## Thickness of a hydrogen-capped film with (11-20) faces needed for a given electron affinity in SiGe3 (P3m1)

At what thickness of a hydrogen-capped film with (11-20) faces is the electron affinity of SiGe3 (P3m1) equal to 3.013 eV, within 0.020 eV? LDA calculations in CP2K 2026.2 give the answer. The structures used here are PBEsol relaxations. The search is limited to 5.9, 7.9, 9.9 and 11.9 Å, as runs at other settings are not possible.

The first run, at 5.9 Å, gives 2.790 eV. Starting at the extreme setting left a value that is too low. Every remaining setting lies on one side. The next run uses 7.9 Å and gives 3.014 eV. Close enough to the target. Search finished after two runs.